We seek the pressure at which the mean nearest-neighbour distance of CdFeO2 (P4/mmm) comes to 2.0534 Å, within 0.0008 Å. Each run is a calculation with PBEsol in GPAW. Runs are possible at 0, 1.5, 3 and 4.5 GPa and at no other setting.

The search starts at 0 GPa, where the value is 2.0590 Å. The value so far is too high. It is known that pressure usually brings the atoms closer together. The next setting is therefore 3 GPa, on the side this points to. It gives 2.0485 Å.

A linear estimate from the last two runs puts the target near 1.6 GPa. We run at 1.5 GPa, the closest available setting, and obtain 2.0538 Å. This value is close enough to the target of 2.0534 Å. No further run is needed.